This search goes through 15 crystals that contain silicon one at a time, calculating the reflectance at 589 nm with PBEsol in VASP, until one reaches 37 % within 1 %. The table gives the band gap of each candidate, taken from earlier calculations.

| candidate | band gap (eV) |
|---|---|
| Ca12Si3SnO4 (Im-3m) | 0.0 |
| FeSi2 (P4/mmm) | 0.0 |
| Ti5Si3 (P6_3/mcm) | 0.0 |
| Si5SnN8 (Pm) | 3.0 |
| IrSi (Pnma) | 0.0 |
| FeRuSi4 (P4/mmm) | 0.0 |
| ZnCuAgSiSe4 (I-4) | 0.3 |
| Si3Sn3N8 (Pm) | 1.4 |
| CdCu2SiTe4 (Aem2) | 0.2 |
| Cu2SiSe3 (Cc) | 0.3 |
| Si2PN3 (P2_1) | 1.8 |
| WSi2 (P6_222) | 0.0 |
| CaAgAuSiS4 (C2) | 0.5 |
| Ca6SiSnO2 (P4/mmm) | 0.0 |
| MgCuAgSiSe4 (I-4) | 0.7 |

Earlier results for crystals that contain silicon suggest that the reflectance at 589 nm is mostly lower where the band gap is larger, and the search uses this as a guide.

First up is CaAgAuSiS4: its reflectance at 589 nm comes out at 28 %. The result is below the target, so we moved to Ca12Si3SnO4, whose band gap is smaller at 0.0 eV. It gives 41 %. A straight line through the last two results puts the target at a band gap of about 0.2 eV. Of those left, CdCu2SiTe4 comes nearest (0.2 eV), and it gives 37 %. CdCu2SiTe4 meets the target with 37 %, after three runs.